I looked for the share of Co replaced by Pt that brings the volume per atom of Ti3Co3Si2Ge (P-62m) to 14.2 Å³, within 0.1 Å³, using PBEsol in VASP 6.6.1 and trying one setting after another. Bear in mind that the calculations can be set up at 0, 33.3, 66.7 and 100 % and at no other settings.

To begin with I tried 100 %, which gave 14.9 Å³. With the first run at the very end of the range and its value too high, there was just one direction left to go. 33.3 % came next and gave 13.5 Å³. On a straight line through the previous two points the target falls at about 67 %. Taking the nearest setting, 66.7 %, gave 14.2 Å³. Since this lies within the tolerance, the search was complete after three runs.